Searching among crystals of four elements for a target band gap

The task is to find, among 14 crystals of four elements, a crystal with a band gap of 1.41 eV, within 0.10 eV. Candidates are calculated one after another with PW91 in SIESTA 5.4.2. The mean nearest-neighbour distance of each candidate is known from earlier calculations and is listed in the following table.

| candidate | mean nearest-neighbour distance (Å) |
|---|---|
| YAlIn2N4 (Cmmm) | 2.2309 |
| ZrHfCN (R3m) | 2.3060 |
| BaSrTi2O6 (Fm-3m) | 2.1565 |
| MgHgH3F (Amm2) | 1.9149 |
| Sr3LiNbO6 (R-3c) | 2.1723 |
| Nb3AlPtW3 (R3) | 2.6121 |
| Al4In2As5P (Cm) | 2.4924 |
| Si3GeSn2N8 (Pm) | 1.8424 |
| TiCrCO (Cm) | 2.0225 |
| Ba2ZrSnO6 (Fm-3m) | 2.2772 |
| Ga3In2Sb4P (R3m) | 2.6592 |
| Ga4NiCu4Ir (P4mm) | 2.5752 |
| In3SbAsP (Pm) | 2.6721 |
| TaNbV2O10 (Amm2) | 1.7830 |

The choice is guided by earlier results for crystals of four elements, which show that those with a larger mean nearest-neighbour distance mostly have a smaller band gap. Starting with TiCrCO, the band gap is found to be 0.00 eV. Since the value lies below the target, TaNbV2O10 follows, with its smaller mean nearest-neighbour distance of 1.7830 Å. It yields 1.45 eV. This crystal is therefore the one that was sought, and the search ends here.